To find, among 13 crystals that contain titanium, the one with a band gap of 1.2 eV, within 0.1 eV, I calculated the candidates one by one using PBEsol in VASP 6.6.1.

The table below lists the mean nearest-neighbour distance of each candidate, taken from earlier calculations.

| candidate | structure | mean nearest-neighbour distance (Å) |
|---|---|---|
| Ti4MoN3 | P6_3/mmc | 2.1690 |
| TiIn2 | P4/mmm | 2.8664 |
| Zr3TiC4 | Pm-3m | 2.2969 |
| Ba3ZrTi2O9 | Amm2 | 2.0962 |
| Li4ZrTiSi2O10 | P4mm | 1.7718 |
| LaTiAlSnO6 | F-43m | 2.0612 |
| MgTi2 | P6_3/mmc | 2.7417 |
| Ti2Ta | P3m1 | 2.7222 |
| TiSi3O8 | P2/m | 1.7999 |
| Ti2AlTlS6 | Pmm2 | 2.2960 |
| Ti3VS6 | R-3 | 2.3855 |
| Ti2CoIrSb2 | P-4m2 | 2.5552 |
| Li2TiO3 | Immm | 1.9720 |

Since earlier results for crystals that contain titanium show that a larger mean nearest-neighbour distance mostly comes with a smaller band gap, I let this guide the choice.

My first choice was Ti4MoN3, and its band gap turned out to be 0.0 eV.

To bring the value up, the next candidate needed a smaller mean nearest-neighbour distance, so I took TiSi3O8 (1.7999 Å), which gave 1.2 eV.

That makes this crystal the one being looked for, and the search stops here.